To find the biaxial strain in the (0001) plane that brings the strain normal to the plane of BAs (wurtzite) to -0.185 % (tolerance 0.050 %), we ran a series of GFN1-xTB calculations in tblite. Only the settings -2.4, -1.2, +1.2 and +2.4 % are accessible in the present set of runs.

We started at -1.2 %, which gives 0.250 %. At this stage the result was too high. It is known that a crystal that is stretched in a plane usually gets thinner across it, so +2.4 % was chosen next, giving -0.395 %. Linear estimation from the last two results places the target near +1.2 %, so we ran +1.2 %, which yields -0.214 %. No further settings were tried, as this value falls within the tolerance. The search thus required three runs.